Among 11 crystals of space group I-4, we looked for one with an elastic constant C11 of 108 GPa, within 2 GPa. The elastic constant C11 was calculated with Stillinger-Weber in LAMMPS 22 Jul 2025, candidate by candidate.

Earlier calculations gave the volume per atom of each candidate. The table lists them.

| candidate | volume per atom (Å³) |
|---|---|
| CdHg4Te4Se | 32.6 |
| Zn5Te4Se | 27.2 |
| ZnHg4Te4Se | 31.4 |
| Cd4HgS5 | 24.9 |
| Cd4HgTe5 | 33.9 |
| Cd5Te4Se | 32.6 |
| Cd4HgSe5 | 27.8 |
| Zn2CdHgTe4 | 31.0 |
| Zn4HgTe5 | 29.4 |
| Hg5Te4Se | 32.5 |
| Zn4TeSe2S | 23.5 |

The choice followed earlier results for crystals of space group I-4. In these, the elastic constant C11 was mostly lower where the volume per atom was larger.

The search began with Cd5Te4Se, which gave 70 GPa. Too low. The next candidate needed a smaller volume per atom. Cd4HgS5 had 24.9 Å³ and gave 108 GPa. This crystal met the target of 108 GPa. The search ended.